Choosing among crystals that contain gallium by band gap

The task is to find, among 12 crystals that contain gallium, one with a band gap of 2.3 eV within 0.1 eV. Candidates are calculated one after another using PBE in SIESTA. Structural relaxation was done beforehand, with PBEsol. We already know the mean atomic mass of all the candidates. The values are listed below.

| candidate | structure | mean atomic mass (u) |
|---|---|---|
| Zn3AlGaO6 | R3m | 35.35 |
| Al2Ga4AsP5 | Pmm2 | 46.89 |
| Sc2AlGaN4 | P2/m | 30.33 |
| Ga4Te3Se3 | C2 | 89.86 |
| TiGa3 | I4/mmm | 64.26 |
| GaAl3N4 | P3m1 | 25.84 |
| ScGaO3 | Cm | 32.54 |
| V2GaAgO6 | P4/mmm | 37.55 |
| AlGaIn2As4 | Pmm2 | 78.25 |
| AlGa2InSb2As2 | Pm | 84.33 |
| MgScGaO4 | R3m | 29.00 |
| AlGa5N6 | P3m1 | 38.30 |

To guide the choice, we rely on earlier results for crystals that contain gallium: where the mean atomic mass is higher, the band gap is mostly smaller. First, TiGa3 is calculated, giving a band gap of 0.0 eV. This is too low, so the next candidate should have a lower mean atomic mass: GaAl3N4, with 25.84 u. It gives 3.5 eV. A linear estimate from the last two results suggests a mean atomic mass of about 39.01 u. Among those left, AlGa5N6 is nearest, with 38.30 u. Its result is 2.3 eV. As this falls within the tolerance, the search ends with this crystal, after three runs in total.